**Which biaxial strain in the (001) plane gives the wanted in-plane stress for PtSn4 (Ccce)**

The in-plane stress of PtSn4 (Ccce) should come to -1.0 GPa, within 0.2 GPa. The question is which biaxial strain in the (001) plane achieves this. Runs with AM05 in Quantum ESPRESSO are used to find out. The search is limited to -1.5, -0.75, +0.75 and +1.5 %. Runs cannot be made at any other setting.

The opening run uses +1.5 %. It yields 1.8 GPa. The value so far is too high. It is known that more stretching needs more tensile stress. The next setting is therefore +0.75 %. It gives 0.9 GPa. A linear estimate from the last two runs points to about -0.83 %. The closest setting that can be used is -0.75 %. The result there is -1.1 GPa. That is close enough to -1.0 GPa. No further runs are needed.